A crystal with an electron affinity of 3.584 eV, to within 0.070 eV, is to be found among 13 films that contain cadmium. Each candidate is calculated in turn with LDA in GPAW. The geometries were taken from an earlier relaxation with PBEsol. Values of the band gap from earlier calculations are given below for all candidates.

```
candidate            crystal structure                    film  band gap (eV)
Cd3Hg2Ge5N10(11-20)                  –  8 Å, Hg at the surface          0.326
HgCdTe2(11-20)                    P3m1                   9.2 Å          1.110
Cd2PI(11-20)                       R3m                   4.3 Å          2.232
MgCdTe2(110)                     I-42d                  11.4 Å          1.776
Cd2SeS(110)                     P4/mmm                   5.5 Å          0.505
CdBiS2Cl(001)                     Pnma                  18.8 Å          0.894
Cd2As2O7(110)                     C2/m                  16.4 Å          1.713
Cd3TeSe2(11-20)                   P3m1                   8.8 Å          1.197
CdHgTeS(11-20)                    P3m1                   4.4 Å          1.920
ZnCdSe2(11-20)                    P3m1                   6.2 Å          1.877
CdPbS2(100)                     Pmn2_1                   5.8 Å          0.684
ZnCdTe2(11-20)                     R3m                   4.4 Å          2.284
CdGeAsP(11-20)                     R3m                   8.2 Å          0.407
```

Among films that contain cadmium, a larger band gap has mostly been found together with a smaller electron affinity in earlier results, and the selection was guided accordingly.

MgCdTe2(110) is calculated first. An electron affinity of 3.968 eV is obtained.

With the result too high, Cd2PI(11-20) is taken next, as its band gap of 2.232 eV is larger. It gives 3.574 eV.

The target 3.584 eV is thereby met, so this crystal was taken as the one looked for.